The aim is to find the biaxial strain in the (001) plane that brings the density of states near the Fermi level of SiGeC (Imm2) to 0.170 states/eV per atom, with a tolerance of 0.006 states/eV per atom. Runs were done with PBEsol in GPAW 26.7.0. Calculations can be carried out at -2, -1, 0, +1 and +2 % only.

A first calculation was made at 0 %, giving 0.108 states/eV per atom. The value is below the target. Since a single run does not show which way to go, a second one was made at +2 %, giving 0.055 states/eV per atom. The linear estimate based on the last two points is about -2.3 %. Since -2 % is the nearest setting that can be used, it was run next and yields 0.166 states/eV per atom. With this, the tolerance is satisfied and the search was stopped.